The goal is to find, among 16 crystals that contain zirconium, a crystal whose mean nearest-neighbour distance is 1.97 Å to within 0.03 Å. The mean nearest-neighbour distance was computed with SevenNet-l3i5+D3(BJ) in SevenNet 0.13.0, candidate by candidate. Here are the candidates with their known mean atomic mass:

```
candidate	structure	mean atomic mass (u)
Li8ZrO6	R-3	16
ZrCl4	P2/c	47
ZrHfO4	P2_1/c	56
Zr2NiPtGe2	P-4m2	97
ZrGeO4	I4_1/amd	38
Sr2ZrTiO6	Amm2	41
Zr3HfO8	Immm	48
ZrHfO4	Pc	56
ZrSiGe2O8	Immm	33
ZrO2	rutile	41
Ba2ZrTiO6	Fm-3m	51
Zr2HfTiO8	I-42m	45
ZrGe2O6	Immm	37
Zr3Hf2O10	R-3m	53
ZrHf2Se6	R-3	102
BaSrZrSnO6	F-43m	53
```

What helps here is that, in earlier results for crystals that contain zirconium, a higher mean atomic mass has mostly come with a larger mean nearest-neighbour distance. So the mean atomic mass can guide which one to check. The first candidate is ZrCl4, and its mean nearest-neighbour distance comes out at 2.41 Å. That's above the target. Next is Li8ZrO6, whose mean atomic mass is lower at 16 u, and it gives 1.93 Å. The value falls short, so the search moves to a higher mean atomic mass. ZrSiGe2O8, with 33 u, comes out at 1.88 Å. ZrSiGe2O8 went in the opposite direction to what the mean atomic mass suggested, so the mean atomic mass is only a rough guide. Since the result is below the target, I picked a crystal with a higher mean atomic mass, Sr2ZrTiO6 with 41 u, and got 2.08 Å. A straight-line fit to the last two points suggests a mean atomic mass of about 37 u. That makes ZrGe2O6 (37 u) the best remaining pick, and it comes out at 1.99 Å. It's within the tolerance, so this is the one. Total: five runs.